The question was which of 9 crystals of space group C2/c came to a band gap of 1.52 eV, within 0.20 eV. Candidates were calculated one after the other with LDA in GPAW 26.7.0. Structures used here came from an earlier relaxation with r2SCAN+D3(BJ).

Known beforehand, the mean atomic mass of each candidate is listed below.

| candidate | mean atomic mass (u) |
|---|---|
| CCl4 | 30.8 |
| TiBr4 | 73.5 |
| CBr4 | 66.3 |
| AsS | 53.5 |
| SnF4 | 38.9 |
| FeC5O5 | 17.8 |
| GeF4 | 29.7 |
| SiF4 | 20.8 |
| HfTiS4 | 59.1 |

Among crystals of space group C2/c, a higher mean atomic mass had mostly gone with a smaller band gap in earlier results. The search was steered by this.

First candidate: SiF4. Its band gap came out as 7.71 eV.

The last result was above the target. Next was TiBr4, chosen for its higher mean atomic mass of 73.5 u, and it gave 1.58 eV.

Its result lay within the tolerance, so this was the crystal looked for. The search ended after two runs.